For GeSb2Te2Se2 (R-3m), the biaxial strain in the (0001) plane was sought at which the density equalled 6.23 g/cm³ to within 0.02 g/cm³. The runs used PET-OMat-S in UPET 0.3.1. The workflow allowed runs at -3, -1.5, 0, +1.5 and +3 % and at no other settings.

The search began at 0 %, which gave 6.31 g/cm³.

The run left the value too high. As stretching a crystal usually lowers its density, the setting was moved to +3 %, and the result was 6.16 g/cm³.

From the last two runs, a linear estimate placed the target near +1.6 %. The nearest available setting, +1.5 %, gave 6.23 g/cm³.

This value was accepted as within the tolerance, which ended the search.